### Exercise: adjusting the share of Fe replaced by Cu to set the maximum atomic spin moment of MnFeCoNi (P4mm)

For MnFeCoNi (P4mm), which share of Fe replaced by Cu gives a maximum atomic spin moment of 3.091 μB, to within 0.040 μB? Calculations with PBEsol, run in SIESTA, will tell us. The crystal structures had been relaxed with PBE before these calculations were carried out. The runs are restricted to 0, 25, 50, 75 and 100 %, and no other settings can be used.

We start at 25 %, which gives 3.227 μB. Since the value is too high and one run cannot indicate the direction, we try 50 % next. This gives 3.085 μB. This result is close enough to the target, so no further runs are needed. An interpolation between the runs suggests that the value would be exactly 3.091 μB at roughly 48.9 %.